Using PBE+D3(BJ) in GPAW 26.7.0, we compute the substitution energy of 13 zinc-doped crystals that contain sulfur one by one until a candidate reaches 0.974 eV within 0.010 eV. For each candidate, the change in volume per atom is known from earlier calculations, as the following table shows.

| candidate | crystal structure | defect | change in volume (%) |
|---|---|---|---|
| InS | P6_3/mmc | Zn-doped, cell of 32 atoms | -1.7 |
| GaIn3Se3S | P3m1 | Zn-doped, cell of 32 atoms | -1.1 |
| Ga8Se5S3 | P3m1 | Zn-doped, cell of 48 atoms | -0.8 |
| GaInS2 | R3m | Zn-doped, cell of 28 atoms | -1.0 |
| Al4TeSeS2 | P3m1 | Zn-doped, cell of 32 atoms | -1.7 |
| In4TeSe2S | P3m1 | Zn-doped, cell of 32 atoms | -1.9 |
| Ga3InSe2S2 | P3m1 | Zn-doped, cell of 32 atoms | -2.3 |
| GaS | R-3m | Zn-doped, cell of 28 atoms | -1.0 |
| Ga4SeS3 | Cm | Zn-doped, cell of 32 atoms | -1.0 |
| Ga3InSe3S | P3m1 | Zn-doped, cell of 32 atoms | -1.4 |
| GaInSeS | R3m | Zn-doped, cell of 28 atoms | -2.1 |
| Ga2SeS | P-6m2 | Zn-doped, cell of 32 atoms | -0.7 |
| GaIn3Se2S2 | P3m1 | Zn-doped, −3% biaxial strain in the (0001) plane, cell of 32 atoms | -1.7 |

Among zinc-doped crystals that contain sulfur, earlier results indicate that the change in volume per atom and the substitution energy mostly rise together, with a larger change in volume per atom pointing to a higher substitution energy. This guides the search. For Zn-doped In4TeSe2S, the first candidate, the calculation gives 0.568 eV. The result lies below the target, which points to Zn-doped Ga2SeS with its larger change in volume per atom of -0.7 %. It yields 0.968 eV. The calculation for Zn-doped Ga2SeS gives 0.968 eV and thus meets the target.